A hunt through crystals of four elements for a given mean nearest-neighbour distance

Candidate by candidate, SevenNet-l3i5 calculations in SevenNet 0.13.0 test 14 crystals of four elements for a mean nearest-neighbour distance within 0.03 Å of 2.61 Å.

The following table gives the known mean atomic mass of each candidate.

```
candidate            mean atomic mass (u)
Mg3Pb3Se2S4 (Cm)                       82
MgNb2Pb3O9 (P-3m1)                     65
BaSr3Zr4O12 (Pm)                       48
CaTi2GeO6 (Fm-3m)                      30
HfTiMo2Si8 (Pm)                        54
Li2BiAsF12 (P-1)                       33
Hf2Pb4Sb2O13 (Imm2)                    78
ZnCd2Se2S (I-4m2)                      80
ZrHf2TiSe8 (P-42m)                     94
GeSnTeSe (R3m)                         99
CaSnB2O6 (R-3)                         28
AlGa3Cu4O8 (P-3m1)                     39
Zn4PbTe2Se3 (R3m)                      96
SiGePbC (R3m)                          80
```

Earlier data on crystals of four elements suggest that the mean atomic mass and the mean nearest-neighbour distance rise together: a higher mean atomic mass mostly comes with a larger mean nearest-neighbour distance. The choice of candidates follows this.

SiGePbC goes first, with a mean nearest-neighbour distance of 2.27 Å.

That is too low, so we pick a crystal with a higher mean atomic mass: GeSnTeSe, with 99 u. It gives 2.86 Å.

The last two results, joined by a straight line, suggest a mean atomic mass of about 91 u. Among those left, ZrHf2TiSe8 (94 u) fits best. Its result is 2.63 Å.

This crystal fits the target, and the search finishes after three runs.